Here, 13 crystals that contain chromium are candidates for a band gap of 1.39 eV, with a tolerance of 0.07 eV. Their band gaps are calculated singly with RPBE, run in SIESTA, until one fits. The crystal structures used here had previously been relaxed with PBEsol.

For each candidate, the mean atomic mass is available in advance, as shown here.

```
candidate,structure,mean atomic mass (u)
NaCrO2,C2/m,27
Cr2CoRh,Heusler,66
TiNbCrN3,P-3m1,39
MnCrCoRh,P4/mmm,67
CrAgO2,C2/m,48
TiCrN2,P3m1,32
LiCrO2,C2/m,23
CuCrO2,C2/m,37
YCrO3,Pnma,38
Ti3CrMo2N6,P-6,39
Zr2CrN,P6_3/mmc,62
ZnCr2S4,spinel,43
KCrO2,C2/m,31
```

Among crystals that contain chromium, previous calculations indicate that a higher mean atomic mass usually goes with a smaller band gap. This trend informs which candidate to examine next.

The first calculation, for Zr2CrN, yields 0.00 eV.

With the value below the target, CuCrO2 is chosen for its lower mean atomic mass of 37 u. Its result is 1.38 eV.

This crystal fulfils the requirement, and no further candidates need to be examined.